# Finding the biaxial strain in the (0001) plane that gives ZrSnSe3S (P3m1) a target density

We look for the biaxial strain in the (0001) plane that brings the density of ZrSnSe3S (P3m1) to 5.516 g/cm³, with a tolerance of 0.006 g/cm³. Each run uses CHGNet 0.3.0+D3(BJ) in the chgnet package. You can run the calculation only at -1, 0, +1 and +2 %.

Run one uses 0 % and returns 5.561 g/cm³. The current value is too high. From physics we know that stretching a crystal usually lowers its density, so +2 % is the sensible next choice. It yields 5.478 g/cm³. From a linear estimate, the target lies at about +1.1 %. You run the nearest setting, +1 %, which gives 5.514 g/cm³. With this result the search is complete.